For ZnSiN2 (P3m1) we ask which biaxial strain in the (0001) plane gives a Poisson's ratio of 0.2682 within 0.0010. The answer comes from a series of PBEsol calculations carried out in Quantum ESPRESSO 7.5. We can only run the calculation at the following settings: -2, -1, 0, +1 and +2 %.

The starting run at +1 % comes out at 0.2749. The value is above the target, but one run does not show the direction. So we try 0 %, which gives 0.2817. Fitting a straight line through the last two results gives about +2.0 %. The next run is at +2 %, as close as we can get, and it gives 0.2683. Since this lies within the tolerance, we stop here.